The search concerns which of 12 crystals that contain manganese has a maximum zone-centre phonon frequency without LO shift of 292.33 cm⁻¹ to within 10.00 cm⁻¹. Candidates are evaluated one by one using PET-OMat-S in UPET. Earlier calculations provide the mean nearest-neighbour distance of every candidate, and these values are collected below.

```
candidate   structure  mean nearest-neighbour distance (Å)
TaMnN2          P-6m2                                2.171
Mn2Fe2Ni         Fmm2                                2.429
MnCo4Ni3        P-4m2                                2.475
TiMnP2          P-3m1                                2.406
MnPt        CsCl type                                2.704
Ca2MnPbO6        I4/m                                2.059
MnCoNi3Pd3      P-4m2                                2.615
MnCoPb       P6_3/mmc                                2.644
Sr2MnCrO6      P4/mmm                                2.089
MnFe2Ni          Pmmm                                2.486
Na6MnO4        P6_3mc                                2.218
MnCdS2           P3m1                                2.458
```

Candidates are selected on the basis that, for crystals that contain manganese, earlier results mostly link a larger mean nearest-neighbour distance with a lower maximum zone-centre phonon frequency without LO shift.

TaMnN2 is calculated first and gives 528.11 cm⁻¹.

The value exceeds the target, so a candidate with a larger mean nearest-neighbour distance is chosen. For MnFe2Ni (2.486 Å), 268.12 cm⁻¹ is obtained.

Linear estimation based on the last two results indicates a mean nearest-neighbour distance of roughly 2.457 Å. The candidate nearest to this, MnCdS2 at 2.458 Å, results in 295.68 cm⁻¹.

This crystal is therefore the one sought, and the search was ended after three runs.